The question addressed here was at which biaxial strain in the (001) plane the band gap of CaO (rock salt) would equal 6.003 eV to within 0.010 eV. It was answered with G0W0@LDA calculations in ABINIT. Before the properties were calculated, each structure had been relaxed at the PBEsol level. The grid of settings comprised 0, +1.2, +2.4 and +3.6 % only.

A first calculation was made at 0 % and gave 6.166 eV. A value that was too high came from the first run, which used an extreme setting. The remaining settings all lay on one side, so +1.2 % was taken next, with a result of 6.097 eV. According to a linear estimate based on the last two runs, the target lay at about +2.8 %. The next run was therefore made at +2.4 %, giving 6.035 eV. The last step had moved in the right direction but not far enough, so the next run was made further on, at +3.6 %. It gave 5.979 eV. Although the target of 6.003 eV fell between the results of the adjacent settings +2.4 % and +3.6 %, neither was within the tolerance. The nearest result was 5.979 eV, obtained with +3.6 %. Interpolating linearly gave an estimate of about +3.1 % for the target.